The goal is a band gap of 5.42 eV for BaSrZr2O6 (Imm2), within 0.01 eV. We change the pressure and calculate the band gap with HSE06@PBE, using GPAW. We did not relax the structures with the same method. The relaxation was done before, with r2SCAN. The available settings are 0, 4, 8 and 16 GPa. No other values can be used.

We start at 0 GPa. The result is 5.35 eV. The result of the first run, at an end setting, is too low. This leaves settings on one side only. So 8 GPa is the next choice. It gives 5.48 eV. A straight line through the last two points crosses the target near 4.3 GPa. The closest setting we can run is 4 GPa. It gives 5.42 eV. The result is within the tolerance. The search is done.